We search 10 crystals with the half-Heusler structure for one with a volume per atom of 16.0 Å³ to within 0.2 Å³. Candidates are calculated one after another using PBE in SIESTA 5.4.2.

For all candidates, the mean atomic mass is known in advance, as given in the following table.

| candidate | mean atomic mass (u) |
|---|---|
| AlCoNi | 48.20 |
| MnPdSb | 94.37 |
| TiNiSi | 44.88 |
| TaNiSi | 89.24 |
| LaOF | 57.97 |
| TiPdSi | 60.79 |
| TiPtSi | 90.34 |
| HfPtGe | 148.73 |
| PdMoSi | 76.82 |
| InCuPt | 124.48 |

Among crystals with the half-Heusler structure, a higher mean atomic mass has mostly gone together with a larger volume per atom in earlier results, and the choice of candidates is guided by this.

A first calculation for HfPtGe yields 19.7 Å³.

The result lies above the target. Moving to a lower mean atomic mass, we calculate TiPtSi (mean atomic mass 90.34 u) and find 17.2 Å³.

A straight line through the last two results puts the target at a mean atomic mass of about 62.31 u. Of the crystals left, TiPdSi comes nearest, with 60.79 u, and gives 17.0 Å³.

The value exceeds the target, so we turn to a lower mean atomic mass and calculate TiNiSi (44.88 u), which yields 14.5 Å³.

From the last two results, a linear estimate suggests a mean atomic mass of about 54.43 u. We therefore calculate LaOF, whose mean atomic mass of 57.97 u is the closest left, and obtain 16.0 Å³.

This crystal is therefore the one that was sought, and the search ends after five runs.